At which biaxial strain in the (100) plane does the in-plane stress of Fe3Co2Ni (P4/mmm) reach 1.03 GPa, within 0.10 GPa? We answer this with EAM calculations in LAMMPS. Runs are only possible at the following settings: -1, -0.5, +0.5 and +1 %.

At +0.5 %, the starting point, the result is 0.50 GPa.

It is well established that more stretching needs more tensile stress. With the current value too low, the sensible next choice is +1 %, and it yields 1.03 GPa.

That is within the tolerance, so the search stops here.